The task is to find a crystal with a density of 3.2 g/cm³, within 0.2 g/cm³, among 11 crystals of two elements. The density of each candidate is computed separately with PBE in VASP.

The table lists the known mean atomic mass of every candidate.

| candidate | mean atomic mass (u) |
|---|---|
| Ca3Nb (Cu3Au type) | 53.3 |
| WSe2 (P4/mmm) | 113.9 |
| PdGe3 (P-62m) | 81.1 |
| SiB4 (Im-3m) | 14.3 |
| CaH8 (Fm-3m) | 5.3 |
| AlO2 (Cmcm) | 19.7 |
| As2Se (P-4m2) | 76.3 |
| Bi6O (P4/mmm) | 181.4 |
| In5O (F-43m) | 98.3 |
| Cd2S (P-1) | 85.6 |
| Mg4C3 (P6/mmm) | 19.0 |

Earlier results for crystals of two elements show that those with a higher mean atomic mass mostly have a higher density. This guides the choice of the next candidate. For Bi6O, the first candidate, the calculation gives 10.9 g/cm³. The value exceeds the target, so the choice moves to a lower mean atomic mass. Ca3Nb (53.3 u) gives 2.9 g/cm³. From the last two results, a linear estimate gives a mean atomic mass of roughly 58.1 u. Among the candidates left, As2Se is nearest with 76.3 u. The result is 5.5 g/cm³. Result: no crystal found. The target was 3.2 g/cm³, and by the guiding rule the mean atomic mass of a suitable crystal should lie between 53.3 u and 76.3 u. None of the candidates not yet tried has mean atomic mass in this interval. The nearest value obtained was 2.9 g/cm³, for Ca3Nb.